**Finding a transverse speed of sound match among crystals of space group P-4m2 that contain palladium**

Which of 10 crystals of space group P-4m2 that contain palladium has a transverse speed of sound of 2.695 km/s, within 0.030 km/s? Candidates are calculated one by one with MACE-MPA-0 in MACE. Mean atomic mass, already available, per candidate:

| candidate | mean atomic mass (u) |
|---|---|
| Mg2Co3Pd3C2 | 56.87 |
| FeCo2Ni4Pd | 64.36 |
| Ti2MnAl2FePd2 | 59.17 |
| NiPdPt2Si2 | 101.91 |
| Mn2Ni3Pd3 | 75.65 |
| FePd3Pt4 | 144.43 |
| NiPd2PtGe2 | 101.98 |
| Sc2PdPtSb2 | 105.82 |
| Fe3Co2Pd7 | 85.86 |
| Co3Pd3PtW | 109.37 |

Among crystals of space group P-4m2 that contain palladium, earlier results link a higher mean atomic mass to a lower transverse speed of sound in most cases. The search uses this to pick the next candidate.

First candidate: FeCo2Ni4Pd. Transverse speed of sound: 3.234 km/s. The result is above target, so NiPd2PtGe2, with a higher mean atomic mass of 101.98 u, is next. It gives 1.727 km/s. Straight-line estimate for mean atomic mass: 77.82 u. Of the remaining crystals, Mn2Ni3Pd3 (75.65 u) comes closest. Result 2.715 km/s. This crystal meets the target within tolerance. The search stops here.